The aim here is to find the biaxial strain in the (001) plane for which Ga2Au (antifluorite) has a volume per atom of 19.716 Å³, within 0.020 Å³, using PET-OMat-S calculations in UPET. Runs are limited to -1.5, 0, +1.5 and +3 %, and no intermediate settings are available.

Starting at 0 %, we obtain 19.832 Å³.

Physically, stretching a crystal usually gives it more volume. As the value so far is too high, the next run was made with -1.5 %, which yields 19.709 Å³.

This agrees with the target of 19.716 Å³ within the tolerance, and the search ends after two runs.

Between the runs, the value 19.716 Å³ itself would correspond to roughly -1.41 %.